At which strain along [010] under uniaxial stress does the effective hole mass of GaPO4 (C222_1) reach 3.47 mₑ, within 0.01 mₑ? This is determined by calculations with LDA in CP2K 2026.2. Relaxation of the crystal structures had been carried out with PBEsol in advance. No settings other than -1.6, -0.8, 0, +0.8 and +1.6 % were considered in the calculations.

A first run is made at -1.6 %. It gives 3.52 mₑ. The extreme setting used first gave too high a value. Consequently, only the settings on one side were left to be tried, and the run with 0 % followed, yielding 3.42 mₑ. A straight line through the last two runs reaches the target at about -0.80 %. The nearest available setting is -0.8 %, which gives 3.47 mₑ. The target 3.47 mₑ is thereby reached within the tolerance, and no further runs were made.

All runs described above are listed in the table below, in the order in which they were carried out.

| strain (%) | hole mass (mₑ) |
|---|---|
| -1.6 | 3.52 |
| 0 | 3.42 |
| -0.8 | 3.47 |